# A search over the biaxial strain in the (001) plane for a given density of TaNbCN (P4/mmm)

We wanted to find the biaxial strain in the (001) plane at which the density of TaNbCN (P4/mmm) came to 11.49 g/cm³, within 0.03 g/cm³, and answered this with MACE-MPA-0 calculations in MACE 0.3.16. Runs could be carried out only at -2.4, -1.2, 0, +1.2 and +2.4 %, so the search was restricted to these settings.

Starting at 0 %, we found 11.24 g/cm³. At this stage the value was too low. It is known that stretching a crystal usually lowers its density. The search therefore continued with -2.4 %, and the result was 11.56 g/cm³. Since the results at -2.4 % and 0 % bracketed the target, we tried -1.2 %, which lies between them, and obtained 11.40 g/cm³. The runs for -2.4 % and -1.2 %, neighbours among the available settings, lay on either side of 11.49 g/cm³. Both were outside the tolerance, so no setting was found. The nearer result was 11.56 g/cm³ for -2.4 %. Along a straight line between the two results, the target would have been reached at about -1.9 %.